## Finding the biaxial strain in the (001) plane that gives ZrTaC2 (Pmm2) the wanted density

We seek the biaxial strain in the (001) plane at which ZrTaC2 (Pmm2) attains a density of 10.799 g/cm³ to within 0.020 g/cm³, determining it through PBEsol calculations in VASP. It should be kept in mind that the available settings are limited to -2.25, -1.5, -0.75 and 0 %.

The search begins at −1.5 %, where the result is 10.681 g/cm³. The result so far was too low, and since stretching a crystal usually lowers its density, the next run used −2.25 %, which gave 10.796 g/cm³. Since this meets the target of 10.799 g/cm³ within the tolerance, the search ended here, having required two runs in all.